Calculations with r2SCAN+D4 in the unnamed plane-wave code were used to find the pressure at which AlN (wurtzite) has a mean nearest-neighbour distance of 1.8649 Å, within 0.0020 Å. Runs can be performed at 0, 3, 6, 9 and 12 GPa, and at no other setting.

We started at 0 GPa and obtained 1.8830 Å. So far the result is too high. It is known that pressure usually brings the atoms closer together. The search therefore moves to 3 GPa. There the value is 1.8744 Å. A straight line through the last two runs reaches the target at about 6.3 GPa. The nearest available setting is 6 GPa, which gave 1.8662 Å. This lies within the tolerance of the target value. No further runs are needed.